The lattice parameter c of MgSnN2 (P3m1) as a function of the share of N replaced by O

We seek the share of N replaced by O at which MgSnN2 (P3m1) attains a lattice parameter c of 5.544 Å, within 0.004 Å, using PBEsol calculations in VASP 6.6.1. Calculations are, however, available only at 0, 5.56, 12.5 and 25 %, so the answer must be drawn from these settings alone.

We begin at 12.5 %, which gives 5.512 Å. The result lies below the target, but one run cannot indicate the direction to move. A second run at 0 % gives 5.543 Å. After two runs, the setting 0 % yields 5.543 Å, which satisfies the target of 5.544 Å.